Calculations with PBE in SIESTA are used to find the pressure for which Na2Bi2SO3 (Imm2) attains a lattice parameter c of 14.3255 Å, to within 0.0400 Å. The settings considered here are restricted to 0, 1, 2 and 4 GPa.

A first calculation at 0 GPa gives 14.6816 Å.
It is known that pressure usually shortens the lattice parameters. With the current value too high, the calculation was therefore repeated at 1 GPa, which yielded 14.3465 Å.
With this value, the target of 14.3255 Å is met within the tolerance, so the search was ended after two runs.